Finding the pressure that gives SrF2 (fluorite) a target minimum direct gap

The aim is to find the pressure that brings the minimum direct gap of SrF2 (fluorite) to 7.10 eV, within 0.06 eV. Each run is a PBEsol calculation in GPAW. For reference, the available settings are 0, 5, 10, 15 and 20 GPa, and no others.

We begin at 0 GPa, which gives 6.97 eV. Since the first run already used the outermost setting and fell short, only one side of the range is left to try. With 5 GPa, the value comes out at 7.29 eV. Neither 0 GPa nor 5 GPa gives a result within the tolerance, although the target of 7.10 eV lies between them and they are neighbours. The closer of the two is 0 GPa, at 6.97 eV. Linear interpolation puts the target at about 2.0 GPa.